This section asks which biaxial strain in the (0001) plane gives Al2Ga2Sb3P (P3m1) a strain normal to the plane of 1.39 %, within 0.10 %. Each run is a PET-OMat-S calculation in UPET. The choice is restricted to the settings -3, -1.5, +1.5 and +3 %, since runs are possible at these values only.

At +3 %, the starting point, the result is -1.20 %.

So far the value is too low. Since a crystal that is stretched in a plane usually gets thinner across it, the next run moves to the side that this points to, with +1.5 %, and gives -0.58 %.

From a linear estimate based on the last two runs, the target lies at about -3.3 %. Running at -3 %, the nearest available setting, yields 1.43 %.

This run meets the target. At -3 % we obtain 1.43 %, and the search ends after three runs.